Among 9 crystals of space group P2_13, we look for one with a maximum zone-centre phonon frequency without LO shift of 478.9 cm⁻¹, to within 10.0 cm⁻¹. Candidates are calculated one after another with PBEsol in the unnamed plane-wave code.

For all candidates, the mean atomic mass is known in advance:

| candidate | mean atomic mass (u) |
|---|---|
| GeSeO | 56 |
| AuSnSb | 146 |
| HfSO | 76 |
| OsSi | 109 |
| OsPb | 199 |
| OsGe | 131 |
| FeSi | 42 |
| RuSi | 65 |
| MoSeO | 64 |

Earlier results for crystals of space group P2_13 show that those with a higher mean atomic mass mostly have a lower maximum zone-centre phonon frequency without LO shift. This guides the choice of the next candidate.

We start with HfSO and obtain 595.8 cm⁻¹. The result is too high. With a higher mean atomic mass of 109 u, OsSi is next and gives 474.6 cm⁻¹. Its value matches the target of 478.9 cm⁻¹ within the tolerance, so this is the crystal we were looking for.